Finding the thickness of a film with (10-10) faces that gives Zn5Au (P-62m) the wanted work function

The goal is a work function of 3.70 eV, within 0.01 eV, for Zn5Au (P-62m). The setting to adjust is the thickness of a film with (10-10) faces, and each run uses HSE06 in the unnamed code. Before these calculations, the structures had been relaxed with another method, r2SCAN. You may choose from 4.1, 8.2, 12.4 and 16.5 Å, and no other settings are possible.

The search begins at 12.4 Å, which gives 3.75 eV.

The value is too high. One run alone does not tell the direction, so we try 4.1 Å next and get 3.91 eV.

That moved away from the target. Turning to the other side, a run at 16.5 Å gives 3.70 eV.

The target of 3.70 eV is now met within the tolerance, and the search is complete.